The biaxial strain in the (0001) plane is varied until the volume per atom of Sc4Al3N7 (R-3m) comes to 9.61 Å³, within 0.04 Å³. The runs use r2SCAN in VASP 6.6.1. Runs can only be done at -4.5, -3, -1.5 and 0 %.

At 0 %, the first value is 10.08 Å³. The current result is too high, and stretching a crystal usually gives it more volume. The search therefore continues with -3 %, which gives 9.59 Å³. This result is close enough to the target, so no further run is needed. Between the runs, the value would be exactly 9.61 Å³ at about -2.88 %, by interpolation.